Problem: which of 11 crystals that contain lithium has a minimum direct gap of 5.49 eV within 0.20 eV? The minimum direct gap is calculated one candidate at a time with HSE06@PBE in GPAW 26.7.0. Crystal structures were relaxed beforehand with PBEsol. For every candidate the mean atomic mass is available in advance:

| candidate | mean atomic mass (u) |
|---|---|
| Li2TaNbO6 (I4mm) | 38.4 |
| Li2AlGaO4 (C2/m) | 21.8 |
| CaLi2GeO4 (I-42m) | 23.8 |
| LiGaS2 (P2_1) | 35.2 |
| LiTl2BiCl6 (P4/mmm) | 83.7 |
| LiCl (rock salt) | 21.2 |
| Li2TaNbO6 (Fm-3m) | 38.4 |
| LiBiTeSe (Pmn2_1) | 105.6 |
| Li6MgCl8 (Fm-3m) | 23.3 |
| LiNbS3 (R3c) | 39.2 |
| Li3Ag3BrCl5 (P3m1) | 50.1 |

In earlier results for crystals that contain lithium, the minimum direct gap mostly falls as the mean atomic mass rises: a higher mean atomic mass goes with a smaller minimum direct gap. The candidates are chosen accordingly.

Run 1: LiCl, 7.83 eV.

Since the value lies above the target, Li3Ag3BrCl5 is chosen for its higher mean atomic mass of 50.1 u. It yields 2.85 eV.

A straight line through the last two results puts the target at a mean atomic mass of about 34.8 u. Of the crystals left, LiGaS2 comes nearest, with 35.2 u, and gives 3.53 eV.

Since the value lies below the target, Li2AlGaO4 is chosen for its lower mean atomic mass of 21.8 u. It yields 6.81 eV.

A linear estimate gives about 27.2 u for the mean atomic mass required. Among the candidates not yet calculated, CaLi2GeO4 is closest at 23.8 u. Its result is 6.19 eV.

Outcome after five runs: no match. Expected range of mean atomic mass, from the results and the search rule: 23.8 u to 35.2 u. Untried candidates in this range: none. Closest result: CaLi2GeO4, at 6.19 eV.